Using PBEsol in VASP 6.6.1, we search for the strain along [001] under uniaxial stress at which the mean nearest-neighbour distance of Hf5C2N3 (I4/mmm) equals 2.210 Å within 0.005 Å. The available settings are limited to -2.4, -1.2, 0, +1.2 and +2.4 %.

Starting at −1.2 % gives 2.225 Å. The value so far is too high. Since stretching a crystal usually moves its atoms apart, the next run used −2.4 %, which gave 2.201 Å. No setting meets the target. −2.4 % and −1.2 % are neighbours and bracket 2.210 Å, yet both miss the tolerance. Closest: −2.4 %, at 2.201 Å. Linear interpolation places the target near −2.0 %.